For ZnCl2 (single layer), the aim is an ionisation energy of 7.569 eV, within 0.010 eV. The biaxial strain in its plane is varied, and each setting is calculated with revPBE+D3(BJ) in GPAW 26.7.0. Runs can be carried out at -2, -1, 0, +1 and +2 %, and at no other setting.

The first setting tried is 0 %. It gives 7.720 eV. The value so far exceeds the target. To find the direction, a second run is made at -1 %, which gives 7.647 eV.

Drawing a straight line through the two latest points places the target near -2.1 %. The run is made at -2 %, the nearest available setting, and gives 7.569 eV. With this value the target is reached within the tolerance. The search is complete.